Finding the thickness of a film with (0001) faces for a target minimum direct gap in SiO2 (P3_221)

For SiO2 (P3_221), the minimum direct gap depends on the thickness of a film with (0001) faces. This search finds the thickness of a film with (0001) faces that gives a minimum direct gap of 3.84 eV, within 0.01 eV. The calculations are done with PBEsol+D3 in GPAW 26.7.0. Before these calculations, the structures had been relaxed with PBEsol. Runs are possible only at the following settings: 5.5, 7.3, 9.1 and 10.9 Å.

The first run is at 9.1 Å. It gives 3.93 eV. The target is lower than this result. A second point is needed to find the direction. At 10.9 Å, the value is 3.98 eV.

The last step increased the distance to the target. The next setting, 5.5 Å, lies on the other side. The calculation gives 3.81 eV. Since the target lies between the values at 5.5 Å and 9.1 Å, the search narrows to that range. The next setting is 7.3 Å. It gives 3.84 eV. The result matches the target of 3.84 eV within the tolerance. No further runs are needed.